## Target elastic constant C44: a search over crystals of space group F-43m that contain silicon

Target: an elastic constant C44 of 139.42 GPa, within 4.00 GPa, among 12 crystals of space group F-43m that contain silicon. Candidates are computed one by one using PBEsol in the unnamed plane-wave code. The table lists the formation energy of each candidate, taken from earlier calculations.

```
candidate  formation energy (eV/atom)
CrCoRuSi                       -0.326
SiGeO4                         -2.176
SiSn6O8                        -1.615
ZrSiO4                         -3.025
TiSiO4                         -2.932
TiZn4SiO8                      -2.049
FeCoRuSi                       -0.360
MnCoRuSi                       -0.414
MnCoOsSi                       -0.294
Mg4SiSnO8                      -2.539
SiPb6O8                        -1.465
SnSiO4                         -2.008
```

The choice is guided by earlier results for crystals of space group F-43m that contain silicon: where the formation energy is higher, the elastic constant C44 is mostly higher.

We start with SiGeO4, which gives 62.26 GPa. Since the value is too low, we pick MnCoRuSi with its higher formation energy (-0.414 eV/atom) and obtain 136.99 GPa. The target, 139.42 GPa, is met within tolerance, so the search ends with this crystal after two runs.